The task is to find which of 13 crystals that contain indium reaches an effective electron mass of 0.22 mₑ ±0.02 mₑ. Candidates are run one by one with LDA in GPAW. The band gap of every candidate is already known from previous calculations:

| candidate | band gap (eV) |
|---|---|
| AlGaInAs3 (Cm) | 0.6 |
| ScInCu2O4 (C2/m) | 1.3 |
| InBN2 (P3m1) | 0.9 |
| AlInO3 (R-3c) | 2.3 |
| AlInCdSe4 (I-4) | 1.3 |
| YInAg2Se4 (I-4) | 0.9 |
| Al3InP4 (P-43m) | 1.6 |
| GaInSeS (P6_3mc) | 0.8 |
| AlIn2As3 (Imm2) | 0.3 |
| Cs2InBiF6 (Fm-3m) | 1.4 |
| Al2In2As3P (Pm) | 0.7 |
| AlInP2 (R3m) | 1.2 |
| ScIn3O6 (R3) | 2.3 |

The choice uses a trend from earlier results for crystals that contain indium: where the band gap is larger, the effective electron mass is mostly larger too.

The first candidate is AlInP2, with an effective electron mass of 0.32 mₑ.

Since the value is too high, the next candidate is GaInSeS, whose band gap is smaller (0.8 eV). Result: 0.11 mₑ.

Fell short. Next, InBN2, whose band gap is larger at 0.9 eV, gives 0.21 mₑ.

This crystal fits, so the search stops.